Selection by maximum atomic spin moment within a set of crystals that contain sulfur

The goal is to find, among 9 crystals that contain sulfur, a crystal with a maximum atomic spin moment of 0.90 μB. A deviation of 0.20 μB is accepted. The maximum atomic spin moment of each candidate is computed separately with PBE in the unnamed code.

For each candidate, the mean nearest-neighbour distance is already available from earlier calculations. These values are collected in the following table.

```
candidate	structure	mean nearest-neighbour distance (Å)
MnCdCu4Sn2S8	Amm2	2.36
NaNdS2	R-3m	2.87
Zn2Cr3AlS8	R-3m	2.37
NiBiSO2	P4mm	2.10
SrEuS2	P4/mmm	2.98
Eu2TeS	P4/mmm	3.12
V4SeS7	R3m	2.34
Mg2ZrVS6	R3	2.44
NdHS	P4/nmm	2.55
```

Among crystals that contain sulfur, a larger mean nearest-neighbour distance mostly goes with a larger maximum atomic spin moment. The search uses this rule to choose the next candidate. First, NiBiSO2 is calculated. The result is 0.34 μB. The value is below the target. The next candidate needs a larger mean nearest-neighbour distance. V4SeS7 has 2.34 Å and gives 0.84 μB. This crystal fulfils the target of 0.90 μB. The search is complete.